At which pressure does the mean nearest-neighbour distance of MgZn (CsCl type) come to 2.7214 Å, within 0.0050 Å? The question was answered with PBEsol calculations carried out in Quantum ESPRESSO. Runs are available at 0, 2.5, 5 and 7.5 GPa and at no other settings, which means the setting in question can only be one of these.

Starting at 0 GPa, the calculation gives 2.8159 Å. It is known that pressure usually brings the atoms closer together. With the current value too high, this pointed the search toward 5 GPa, and the run there gave 2.7461 Å. Drawing a straight line through the two most recent points puts the target at roughly 6.8 GPa, and the run at 7.5 GPa, the nearest available setting, yields 2.7184 Å. This lies within the tolerance, so the search ends here after three runs.